**Target density among crystals with the wurtzite structure**

The search covers 13 crystals with the wurtzite structure, with a target density of 4.1 g/cm³ and a tolerance of 0.2 g/cm³. The density of one candidate at a time is calculated with r2SCAN in VASP 6.6.1.

The mean atomic mass of each candidate is already known and is listed below.

```
candidate  mean atomic mass (u)
AlAs                      50.95
TaN                       97.48
GaP                       50.35
SnSe                      98.84
CuO                       39.77
PbSe                     143.09
PbO                      111.60
LiF                       12.97
BBi                      109.89
PbS                      119.63
MgO                       20.15
SnO                       67.35
PbTe                     167.40
```

As a guide, earlier data on crystals with the wurtzite structure show that the density is mostly higher for those whose mean atomic mass is higher.

1. The first candidate is LiF, with a calculated density of 2.2 g/cm³.
2. Since the value falls short of the target, a crystal with a higher mean atomic mass is chosen next. This is GaP, at 50.35 u, which gives 4.1 g/cm³.

This crystal therefore meets the criterion, and the search stops after two runs.